The goal was to find, among 10 films with (10-10) faces, a crystal with an ionisation energy of 4.050 eV, give or take 0.100 eV. Candidates were calculated one by one with PBE in GPAW. The calculations started from structures that had already been relaxed with PBEsol. For each candidate, the band gap was known from previous calculations. These values are collected in the following table.

| candidate | crystal structure | film | band gap (eV) |
|---|---|---|---|
| BaNaP(10-10) | P-62m | 6.8 Å | 0.5 |
| Ga3SbAs2(10-10) | – | 10 Å, Sb at the surface | 0.3 |
| Al5InSeC3S2(10-10) | – | 10 Å, In at the surface | 0.9 |
| Zn2TeSe(10-10) | – | 7 Å, Se at the surface | 2.0 |
| Li3N(10-10) | P6/mmm | 12.5 Å | 0.9 |
| Ga3Sb2P(10-10) | – | 11 Å, P at the surface | 0.4 |
| Sc2GaN3(10-10) | P-3m1 | 10.8 Å | 1.1 |
| ScGa2InO6(10-10) | P-3m1 | 5.7 Å | 2.2 |
| CdSe(10-10) | wurtzite | 11.2 Å | 1.2 |
| K2HfSb2S6(10-10) | P-3 | 17.6 Å | 1.6 |

For films with (10-10) faces, earlier results suggested that a larger band gap usually meant a higher ionisation energy, so the search followed that lead. The calculation for CdSe(10-10), the first candidate, gave 5.649 eV. That was too high, so the next candidate had a smaller band gap: Ga3Sb2P(10-10), with 0.4 eV. It gave 4.901 eV. With the result too high, the next pick was Ga3SbAs2(10-10), whose band gap was smaller at 0.3 eV. It gave 3.977 eV. This was the crystal in question, since its value lay within the tolerance of the target.